For 8 sheets that contain sulfur I look for an effective electron mass of 0.281 mₑ, allowing 0.010 mₑ. The effective electron mass is calculated in GPAW with PBEsol, one candidate after another. Before these calculations I relaxed the crystal structures with a different method, r2SCAN.

For each candidate, the table gives its band gap from earlier calculations.

| candidate | band gap (eV) |
|---|---|
| W2MoTe3Se2S | 1.23 |
| Ga3Se2S | 2.06 |
| W2MoSe2S4 | 1.64 |
| W2Mo2Te4SeS3 | 1.11 |
| W2MoTeSe2S3 | 1.47 |
| W2Mo2Te4Se3S | 1.26 |
| In3Se2S | 1.54 |
| WMoTe2S2 | 1.02 |

The choice is guided by a trend seen earlier for sheets that contain sulfur. Where the band gap is larger, the effective electron mass is mostly smaller. Beginning with W2MoTeSe2S3, I get 0.469 mₑ. To bring the value down I take Ga3Se2S, whose band gap of 2.06 eV is larger. It yields 0.181 mₑ. To bring the value up I take W2MoSe2S4, whose band gap of 1.64 eV is smaller. It yields 0.399 mₑ. After three runs, I have not found a suitable crystal. The results and the search rule place the band gap of the wanted crystal between 1.64 eV and 2.06 eV, and no candidate left untried lies in that interval. The nearest value I obtained was 0.181 mₑ, for Ga3Se2S.